This search determines the shear strain between [11-20] and [1-100] that brings the band gap of SiC (P6_3mc) to 2.06 eV (tolerance 0.04 eV). Each run is a PBE calculation in Quantum ESPRESSO. Runs are available only at 0, +2.25, +4.5 and +6.75 %.

The first run, at 0 %, gives 2.23 eV.

With the first run at an end of the range and its result too high, the remaining candidates lie on one side. +2.25 % is run next and gives 2.05 eV.

The search is complete after two runs, since this value is within the tolerance.